The density of states near the Fermi level of crystals of space group C2/m that contain carbon: a targeted screening

Among 10 crystals of space group C2/m that contain carbon, we seek one whose density of states near the Fermi level equals 0.337 states/eV per atom within 0.005 states/eV per atom, evaluating the candidates one after another with r2SCAN in VASP. Earlier calculations provide the mean nearest-neighbour distance for every candidate, as summarised below.

```json
[
  {"candidate": "Hf2Ta3C5", "mean nearest-neighbour distance (Å)": 2.2458},
  {"candidate": "Hf2TaWC4", "mean nearest-neighbour distance (Å)": 2.2355},
  {"candidate": "Nb4V2C3", "mean nearest-neighbour distance (Å)": 2.1208},
  {"candidate": "Nb2CN", "mean nearest-neighbour distance (Å)": 2.1828},
  {"candidate": "Hf2NbWC4", "mean nearest-neighbour distance (Å)": 2.2349},
  {"candidate": "ZrAlW2C4", "mean nearest-neighbour distance (Å)": 2.1642},
  {"candidate": "Ti2VCrC4", "mean nearest-neighbour distance (Å)": 2.0883},
  {"candidate": "Hf2VWC4", "mean nearest-neighbour distance (Å)": 2.1874},
  {"candidate": "Hf2TiMoC4", "mean nearest-neighbour distance (Å)": 2.2188},
  {"candidate": "WCS", "mean nearest-neighbour distance (Å)": 2.0700}
]
```

The choice of candidates was guided by earlier results for crystals of space group C2/m that contain carbon, in which a larger mean nearest-neighbour distance mostly came with a lower density of states near the Fermi level.

For the first candidate, Hf2VWC4, the calculation gives 0.355 states/eV per atom.

To bring the result down, we choose a crystal with a larger mean nearest-neighbour distance, Hf2TiMoC4 at 2.2188 Å, which gives 0.334 states/eV per atom.

Since this result lies within the tolerance, the crystal is the one sought, and no further candidates were needed.